To determine the strain along [010] under uniaxial stress at which TiNiPt2Si4 (Pm) attains a transverse strain of 0.756 %, within 0.070 %, a series of PBE calculations was carried out in VASP. Only the settings -2, -1, +1 and +2 % can be examined, as the runs are restricted to these values.

Starting at +2 %, the calculation gives -0.695 %. It is known that a crystal that is stretched in one direction usually shrinks across it. As the result so far was too low, the search continued with +1 %, yielding -0.347 %. Drawing a straight line through the last two points suggests a setting of about -2.2 %. The calculation at -2 %, the nearest possible value, gives 0.730 %. This lies within the tolerance, and the search ended there.